**Finding the right biaxial strain in its plane for a chosen band gap in NbReMo2S8 (single layer)**

Calculations with PBE, run in SIESTA, are used here to find the biaxial strain in its plane that brings the band gap of NbReMo2S8 (single layer) to 0.473 eV within 0.030 eV. Not every setting is open to calculation. Runs can be carried out at 0, +1, +2 and +3 % only.

Starting at +1 %, the calculation gives 0.853 eV. That is too high, and one run does not show which way to go, so a second run is made at 0 %. It gives 1.014 eV. A linear estimate puts the target at about +3.4 %. With +3 % as the closest available setting, the calculation returns 0.485 eV. That is within the tolerance, so the search ends after three runs.